Which of the 16 crystals that contain copper reaches a volume per atom of 11.366 Å³, within 0.400 Å³? The candidates are calculated in turn with r2SCAN, using VASP 6.6.1. Each candidate's mean atomic mass is available beforehand and is shown in the table.

| candidate | structure | mean atomic mass (u) |
|---|---|---|
| Cu2ZnSnS4 | Aem2 | 54.9 |
| Al3Cu2Pt | Fmm2 | 67.2 |
| LiCu2Si | Heusler | 40.5 |
| CuPdSnBi | P3m1 | 124.4 |
| Mg3Cu3Bi4 | P-43m | 109.9 |
| CuBi | rock salt | 136.3 |
| CuPd3Sn2 | Immm | 103.4 |
| Mg2CuGe | F-43m | 46.2 |
| Al3CuAs2S2 | P-4m2 | 44.8 |
| AlCu | NiAs type | 45.3 |
| Al2Cu5Ag | R-3m | 59.9 |
| CdCu7O8 | P3m1 | 42.8 |
| CuRh2Sn | Heusler | 97.0 |
| Cu3AsSe3 | R3c | 71.8 |
| Cu3Au3Sn5Sb | P3m1 | 124.7 |
| FeCu2SnSe4 | I-42m | 77.2 |

Earlier results for crystals that contain copper show that those with a higher mean atomic mass mostly have a larger volume per atom. This guides the choice of the next candidate.

1. The first candidate is CuPd3Sn2, and its volume per atom comes out as 17.064 Å³.
2. Too high. We move to a lower mean atomic mass and take Al2Cu5Ag, whose mean atomic mass is 59.9 u. The result is 12.895 Å³.
3. A linear estimate from the last two results suggests a mean atomic mass of about 43.9 u. The closest remaining candidate is Al3CuAs2S2, at 44.8 u, which yields 20.513 Å³.
4. For Al3CuAs2S2, the value moved away from the target, contrary to the rule of thumb. Evidently the mean atomic mass does not decide the outcome alone, and the search goes on. Since the value lies above the target, LiCu2Si follows, with its lower mean atomic mass of 40.5 u. It yields 11.590 Å³.

With this value the target of 11.366 Å³ is met within the tolerance, and this crystal is taken as the one sought.